Problem: at which biaxial strain in the (100) plane does the band gap of Li2CoRhO4 (C2/m) reach 0.993 eV, within 0.006 eV? Calculations with PBE in VASP 6.6.1 answer this. The set of settings for which results can be obtained is limited to -1.5, -1, -0.5 and 0 %.

A first calculation at -0.5 % returns 0.975 eV. The value lies below the target. With only one run, the direction is unknown, so -1 % is tried next. It yields 0.943 eV. The linear estimate from the last two runs is about -0.22 %. The next run is at the nearest setting, 0 %, and gives 1.005 eV. No setting meets the tolerance. The target 0.993 eV lies between the results for -0.5 % and 0 %, which are neighbours, but neither result is close enough. The closest is 0 %, with 1.005 eV. A straight line between the two results reaches the target at about -0.20 %.